Which of 11 crystals that contain potassium has an elastic constant C33 of 44 GPa, within 10 GPa? The elastic constant C33 is calculated for one candidate at a time with r2SCAN in the unnamed plane-wave code.

Earlier calculations give the following values of formation energy for the candidates.

| candidate | structure | formation energy (eV/atom) |
|---|---|---|
| KInSe2 | R-3m | -1.0563 |
| K4CdP2 | R-3m | -0.4737 |
| KNaAl2Te4 | I422 | -0.8885 |
| Rb2KTa3O9 | P3m1 | -2.8621 |
| Rb2KNb3O9 | P3m1 | -2.7253 |
| K2Na3Cl5 | I4/mmm | -2.1175 |
| KNaTa2O6 | P4/mmm | -2.8993 |
| K3NaSe2O8 | P-3m1 | -1.5398 |
| KLaZr2O6 | P4/mmm | -3.4830 |
| KNa2CuO2 | I4mm | -1.2326 |
| K3NaTe2O8 | P-3m1 | -1.5084 |

Among crystals that contain potassium, a higher formation energy has mostly gone with a lower elastic constant C33 in earlier results, and the search uses this as a guide.

For KInSe2, the first candidate, the result is 67 GPa.

Since the result is too high, the next candidate has a higher formation energy. KNaAl2Te4, with -0.8885 eV/atom, gives 71 GPa.

For KNaAl2Te4, the value moved the wrong way despite the formation energy, which shows that the formation energy does not decide everything. The search continues from here. For K4CdP2, chosen for its higher formation energy of -0.4737 eV/atom after a result that was too high, the calculation gives 43 GPa.

Since the result falls within the tolerance of the target, this crystal is the answer and the search ends.